# Matching a chosen elastic constant C44 among crystals that contain indium: a worked exercise

We are given 14 crystals that contain indium. We look for one whose elastic constant C44 equals 57 GPa to within 2 GPa. Each candidate is calculated separately with PET-OMAD-S in UPET.

Earlier calculations provide one number per candidate, the volume per atom. The table shows them.

```
candidate   structure  volume per atom (Å³)
InAgI2         I4/mcm                31.266
CsInS2           R-3m                26.168
In2Ag3Au3       P-6m2                17.785
In2CdS4           I-4                25.290
Ga2In5As6N        R3m                24.728
Al2GaInP4         R3m                21.546
InBSbN           P3m1                17.039
GaIn2BAs4         I-4                22.354
In5BiSb4        I-4m2                35.185
La6MgIn        P4/mmm                31.221
Ga4In3N7          R3m                13.125
In3Te2S         P-3m1                26.581
Sc2InN3        I4/mmm                11.636
Al2InBSb4        P3m1                27.396
```

We can use a trend found in earlier results for crystals that contain indium. In these crystals, the elastic constant C44 is mostly lower where the volume per atom is larger. That guides our choice.

The first candidate is Ga2In5As6N. Its elastic constant C44 comes out as 23 GPa.

This is too low. So we choose a crystal with a smaller volume per atom: InBSbN, with 17.039 Å³. It gives 23 GPa.

The result falls short of the target. The next candidate should have a smaller volume per atom. We take Sc2InN3, whose volume per atom is 11.636 Å³, and obtain 122 GPa.

A straight line through the last two results puts the target at a volume per atom of about 15.183 Å³. Of the remaining crystals, Ga4In3N7 comes nearest, with 13.125 Å³. It gives 58 GPa.

The result agrees with the target 57 GPa within the tolerance. The search ends with this crystal after four runs.